At which biaxial strain in the (0001) plane does W2SeS3 (P3m1) attain an electronic permittivity of 12.11 (tolerance 0.01)? This is addressed with PBE+D3(BJ) calculations performed in the unnamed code. Calculations are available only at the following settings: -1, -0.5, 0 and +0.5 %.

Starting at -0.5 %, the calculation returns 12.05.

The value falls short of the target, and the direction of change is not yet known. A run at +0.5 % gives 12.12. As this is within tolerance of the target value, no further runs are needed.